Share of Sn replaced by Ge as a means to set the formation energy of MgSn5O6 (Pmm2)

Using the unnamed code with r2SCAN+rVV10, we search for the share of Sn replaced by Ge that brings the formation energy of MgSn5O6 (Pmm2) to -1.484 eV/atom within 0.020 eV/atom. Calculations are available only at 0, 20, 60, 80 and 100 %.

Starting at 100 % gives -1.364 eV/atom. The first run, at an extreme setting, gave a value too high, so only settings on one side remain. 60 % is next and gives -1.433 eV/atom. A linear estimate from the last two runs points to about 30 %. We run the nearest setting, 20 %, and obtain -1.542 eV/atom. The neighbouring settings 20 % and 60 % bracket the target of -1.484 eV/atom, but neither result is within tolerance. The closest is 60 %, with -1.433 eV/atom. Linear interpolation between the two reaches the target at about 41 %.